# Finding the strain along [0001] under uniaxial stress that gives GePb3C2 (P3m1) the right mean nearest-neighbour distance

The question is which strain along [0001] under uniaxial stress gives GePb3C2 (P3m1) a mean nearest-neighbour distance of 2.3624 Å, within a tolerance of 0.0020 Å. Each step is a calculation with PBEsol, carried out in GPAW 26.7.0. Because runs can only be performed at 0, +1.5, +3 and +4.5 %, the question comes down to choosing among these settings.

The first run, at +1.5 %, gives 2.3666 Å. So far the result is too high. Physics offers a guide here: stretching a crystal usually moves its atoms apart. Following that hint, the next run uses 0 % and yields 2.3588 Å. In the end no setting hits the mark. The neighbouring settings 0 % and +1.5 % give results that bracket the target of 2.3624 Å, yet neither falls within the tolerance. The closer of the two is 0 %, at 2.3588 Å, and a straight line between the two results would reach the target at roughly +0.7 %.